Among 12 crystals that contain gold, a crystal with a density of 9.0 g/cm³ (tolerance 0.3 g/cm³) was sought. Each candidate was calculated in turn with LDA in GPAW 26.7.0.

The candidates and their known mean atomic mass were as follows.

```
candidate,structure,mean atomic mass (u)
MgScAu2,Heusler,115.8
CuAuSn2,R-3,124.5
Au3N,ReO3 type,151.2
TiAlAu,half-Heusler,90.6
MgAu,P4/nmm,110.6
Zr3Au,Pm-3n,117.7
YInAu4,F-43m,165.3
ZrAlAu,half-Heusler,105.1
AuPd2Bi,Heusler,154.7
BaAuP,P6_3/mmc,121.8
AuPt3,Cu3Au type,195.6
GaAu,P4/nmm,133.3
```

Previous results for crystals that contain gold had shown that a higher mean atomic mass was mostly accompanied by a higher density, and the next pick was based on this. The first candidate was TiAlAu, with a density of 8.4 g/cm³. To bring the value up, a higher mean atomic mass was needed. ZrAlAu, at 105.1 u, was calculated and returned 8.8 g/cm³. The result met the target of 9.0 g/cm³ within the tolerance, so this was the crystal being sought.